# Finding the pressure at which KAlTeS (Pmm2) reaches a target lattice parameter a

For KAlTeS (Pmm2), which pressure brings the lattice parameter a to 3.815 Å, within 0.007 Å? We calculate it with PBEsol, using GPAW. Any run has to use one of 0, 1.5, 3 and 4.5 GPa. Settings in between are not available.

The first run, at 0 GPa, gives 3.869 Å. The value so far is too high. Since pressure usually shortens the lattice parameters, the next setting to try is 3 GPa, and it gives 3.764 Å. A linear estimate through the last two runs points to about 1.5 GPa. We run the nearest setting, 1.5 GPa, and obtain 3.813 Å. The result matches 3.815 Å within the tolerance, which ends the search after three runs.